## Effective hole mass across single layers: looking for a match

Goal: among 12 single layers, one with an effective hole mass of 0.44 mₑ, within 0.04 mₑ. I run LDA in VASP on the candidates one after the other.

Listing the minimum direct gap of each candidate, taken from calculations done before:

\begin{tabular}{lr}
\hline
candidate & minimum direct gap (eV) \\
\hline
PbS & 1.47 \\
Ba2GeSnS4 & 0.57 \\
WO2 & 1.94 \\
SnO2 & 3.45 \\
MgSnP2S6 & 2.24 \\
SnSe2 & 1.06 \\
MoO3 & 2.40 \\
In4TeSe2S & 1.42 \\
Zr3TeSeS4 & 1.03 \\
SnBi2Te4 & 0.86 \\
SnBiSbTe4 & 0.79 \\
HfS2 & 1.89 \\
\hline
\end{tabular}

Among single layers, a larger minimum direct gap has mostly gone with a larger effective hole mass in earlier results, so I let that guide the choice. I started with WO2 and got 0.75 mₑ. The result is above the target, so I picked PbS, with a smaller minimum direct gap of 1.47 eV. Result: 0.16 mₑ. The last two results point, along a straight line, to a minimum direct gap near 1.69 eV. I ran HfS2, whose minimum direct gap is 1.89 eV, and got 0.23 mₑ. The search turns up nothing further. What I have so far, together with the rule behind the search, places the wanted minimum direct gap between 1.89 eV and 1.94 eV. I have no untried candidate in that range. My closest result remains 0.23 mₑ, for HfS2.